The aim is to find the biaxial strain in the (001) plane at which the mean nearest-neighbour distance of RuO2 (rutile) reaches 1.917 Å, to within 0.002 Å. This is determined from calculations with PBEsol in VASP. The settings open to calculation are limited to -3.6, -2.4, -1.2 and 0 %.

At -2.4 %, the first calculation gives 1.903 Å. At this stage the result is too low. It is known that stretching a crystal usually moves its atoms apart, so the search moved to -1.2 %, which gave 1.918 Å. The result is within the tolerance, and no further runs are needed. An interpolation between the runs puts the point of exactly 1.917 Å at roughly -1.28 %.